Which of 12 films with (010) faces has an ionisation energy of 5.231 eV, within 0.100 eV? The ionisation energy was calculated for one candidate at a time with PBE in CP2K 2026.2.

The band gap of each candidate is known from earlier calculations and is listed in the table below.

| candidate | crystal structure | film | band gap (eV) |
|---|---|---|---|
| Ga2Se3(010) | Cc | 18.0 Å | 1.2 |
| In3SbAsP(010) | Imm2 | 8.9 Å | 0.6 |
| Si3Sn(010) | Fmm2 | 9.7 Å, H-capped | 0.9 |
| Ge2TeS(010) | Cm | 12.1 Å | 1.0 |
| Si5Ge(010) | Imm2 | 11.6 Å, H-capped | 1.0 |
| Si5SnC2(010) | Cm | 3.6 Å | 0.9 |
| YF3(010) | Pnma | 6.9 Å | 7.1 |
| Sr2ZnWO6(010) | P2_1/c | 5.6 Å | 3.1 |
| InSbTe3(010) | Cc | 8.2 Å | 0.9 |
| Si3GeC4(010) | Cm | 7.1 Å | 0.3 |
| Ba2PdO3(010) | Immm | 8.3 Å | 0.2 |
| TiSiO4(010) | Cmmm | 9.6 Å | 0.5 |

Within films with (010) faces, the band gap and the ionisation energy have mostly risen together in earlier results, those with a larger band gap having a higher ionisation energy. The next candidate is chosen accordingly.

The first candidate is Sr2ZnWO6(010), whose ionisation energy comes out as 5.355 eV. The next candidate is Ga2Se3(010), selected for its smaller band gap of 1.2 eV, since the previous value was too high. Its result is 5.307 eV. The result falls within the tolerance, so this crystal is the one that was looked for, and the search ends after two runs.